Choice of biaxial strain in the (001) plane for a target volume per atom in ZrHfO4 (P-4m2)

For ZrHfO4 (P-4m2), the volume per atom is to be brought to 11.45 Å³, within 0.03 Å³, by choice of biaxial strain in the (001) plane. Each run is a calculation with PBEsol in SIESTA. The calculations are restricted to the settings -1.2, 0, +1.2 and +2.4 %.

A first calculation at 0 % returns 11.03 Å³.

With the value too low, the next setting is chosen on the side indicated by physics: stretching a crystal usually gives it more volume. This gives +2.4 %, with the result 11.45 Å³.

The result lies within the tolerance, and the search stops here, after two runs.